The search covers 11 crystals that contain lutetium, looking for one with a minimum direct gap of 6.037 eV, within 0.200 eV. Each candidate is calculated separately with PBE0@PBE in GPAW. The structures themselves come from an earlier relaxation with PBE.

The mean atomic mass of every candidate is already known and listed below.

| candidate | mean atomic mass (u) |
|---|---|
| Lu2Ge2O5 (P-3m1) | 64 |
| LaLuAl2O6 (Imm2) | 46 |
| LuAgO2 (R-3m) | 79 |
| La2LuYO6 (Cm) | 64 |
| LuAlO3 (R3m) | 50 |
| LuTlO2 (R-3m) | 103 |
| LuAlS3 (C2/m) | 60 |
| LuSbN2F2 (P-4m2) | 60 |
| LaLuAl2O6 (Pmma) | 46 |
| LaLuAl2O6 (P-3m1) | 46 |
| LuGa3O6 (R3) | 48 |

Among crystals that contain lutetium, a higher mean atomic mass has mostly gone with a smaller minimum direct gap in earlier results, and the search uses this to pick candidates.

The search starts with LuSbN2F2, whose minimum direct gap turns out to be 2.268 eV. The result lies below the target. We move to a crystal with a lower mean atomic mass, LaLuAl2O6 (Imm2) (46 u), and get 7.093 eV. Since the result is too high, the search turns to LuAlO3, whose mean atomic mass is higher at 50 u. Its result is 6.203 eV. That is close enough to the target to end the search, after three runs, with this crystal.